Searching among films with (10-10) faces for a given electron affinity

Among 15 films with (10-10) faces, one with an electron affinity of 4.3 eV, within 0.1 eV, is sought. Candidates are calculated one at a time with HSE06 in VASP. Before these calculations, all structures had been relaxed with PBEsol. For each candidate, the band gap is known from earlier calculations:

| candidate | crystal structure | film | band gap (eV) |
|---|---|---|---|
| Sn3N4(10-10) | P6_3/m | 7.6 Å | 0.4 |
| SiO2(10-10) | P3_121 | 10.0 Å | 5.6 |
| InP(10-10) | wurtzite | 14.4 Å | 1.7 |
| Zn2TeSe(10-10) | – | 7 Å, Se at the surface | 2.9 |
| ZnBe3Cd2Te3Se3(10-10) | P31m | 12.2 Å | 2.7 |
| BN(10-10) | wurtzite | 4.4 Å | 5.5 |
| Sn3Te2Se(10-10) | P-3m1 | 7.6 Å | 0.8 |
| Sc5AlN6(10-10) | P31m | 5.4 Å | 1.8 |
| ZnHgSe2(10-10) | P6_3mc | 7.2 Å | 1.5 |
| CdSe(10-10) | wurtzite | 7.5 Å | 2.2 |
| Ge(10-10) | P6_3/mmc | 3.5 Å, H-capped | 2.2 |
| NaSnSb(10-10) | P6_3mc | 3.7 Å | 1.1 |
| SiC(10-10) | P6_3mc | 5.3 Å, H-capped | 4.2 |
| Sc2GaInO6(10-10) | P-3m1 | 8.7 Å | 3.4 |
| Al3GaIn2N6(10-10) | – | 9 Å, In at the surface | 2.2 |

For films with (10-10) faces, earlier results link a larger band gap to lower values of electron affinity in most cases, which guides the choice of candidate. Calculated first, NaSnSb(10-10) gives 3.9 eV. The value is too low, so Sn3N4(10-10) is tried next for its smaller band gap of 0.4 eV. It gives 6.0 eV. Linear estimate from the last two results: a band gap of about 1.0 eV. Next is Sn3Te2Se(10-10), nearest at 0.8 eV, giving 4.3 eV. The search therefore ends here with the crystal sought.